Calculations with SevenNet-l3i5 in SevenNet 0.13.0 are used to find the biaxial strain in the (0001) plane at which Ti6GaAs (P-6m2) attains a strain normal to the plane of 2.46 %, to within 0.20 %. Calculations are available only at the settings -2, -1, +1 and +2 %.

The opening run is made at +2 % and gives −2.32 %. Physical reasoning fixes the next step. The present value is too low, and a crystal that is stretched in a plane usually gets thinner across it, so the search continues with −1 %, giving 1.25 %.

A straight line through the last two runs reaches the target at about −2.0 %. The nearest available setting is −2 %, which gives 2.50 %. The result therefore matches the target of 2.46 % within the tolerance, and no further runs are needed.